**Progress on finding the share of Cu replaced by Pd that gives CoNiCu2 (Pmm2) the wanted density**

Using PBE in VASP, we searched for the share of Cu replaced by Pd that brings the density of CoNiCu2 (Pmm2) to 10.150 g/cm³, with a tolerance of 0.070 g/cm³. The calculations could only be carried out at 0, 25, 50, 75 and 100 %, so the answer has to be read from these settings.

Our starting point was 0 %, where the calculation gave 8.912 g/cm³.
After the first run, made at an extreme of the range, came out too low, the direction of the search was fixed, and the following run at 50 % produced 9.649 g/cm³.
The last two runs, joined by a straight line, point to about 84 %. At 75 %, the nearest setting we could use, the calculation gave 10.001 g/cm³.
Because the last step was too short, we took the next one further in the same direction, to 100 %, and obtained 10.332 g/cm³.
The search ended without a setting that meets the tolerance. The target of 10.150 g/cm³ lies between the results for the neighbouring settings 75 % and 100 %, but neither comes close enough, and the nearer of the two is 75 % with 10.001 g/cm³. A straight line between the two results reaches the target at about 86 %.